The question for TaNbRu2 (P4/mmm) is at which biaxial strain in the (001) plane its Fermi velocity reaches 3.3 ×10⁵ m/s, within 0.1 ×10⁵ m/s. We answer it with PBEsol calculations in GPAW 26.7.0. The calculations can be done at 0, +0.75, +1.5 and +2.25 % and at no other settings.

A first run at 0 % yields 4.0 ×10⁵ m/s. The first run already used the setting at the end of the range, and its value came out too high. Only settings on one side remain, so the next run used +0.75 %, which gave 3.8 ×10⁵ m/s. Drawing a straight line through the last two results puts the target at roughly +2.62 %. The next run was therefore at +2.25 %, the nearest available setting, and gives 3.3 ×10⁵ m/s. The value is within the tolerance, and we stopped the search at this point, after three runs in total.